**Setting biaxial strain in the (0001) plane for a target mean nearest-neighbour distance in YAlGaInO6 (R3)**

The question is at which biaxial strain in the (0001) plane the mean nearest-neighbour distance of YAlGaInO6 (R3) reaches 1.998 Å, within 0.001 Å. Calculations with PET-OMat-S in UPET 0.3.1 answer it. Runs are available only at the following settings: -0.5, 0, +0.5 and +1 %.

Starting at 0 % gives a value of 1.987 Å.

The result up to now is too low. The relevant fact is that stretching a crystal usually moves its atoms apart. This points toward +1 %. At +1 % the value is 1.998 Å.

This lies within the tolerance, and the search ends.